## How the pressure controls the band gap of ZnTe (P6_3mc)

Our question concerns ZnTe (P6_3mc): what pressure brings its band gap to 2.283 eV, give or take 0.020 eV? To find out, we run HSE06 calculations in the unnamed code. Keep in mind that runs are available only at 0, 1, 2 and 4 GPa, so the answer has to be one of these values.

The first calculation, at 0 GPa, yields 2.171 eV. Run one took an extreme setting and fell short. Settings on one side are all that is left. Trying 2 GPa gives 2.374 eV. Fitting a straight line through the last two runs, we expect the target at about 1.1 GPa, so the next run is at 1 GPa, the nearest possible setting. It gives 2.276 eV. This meets the target of 2.283 eV within the tolerance, and the search is complete.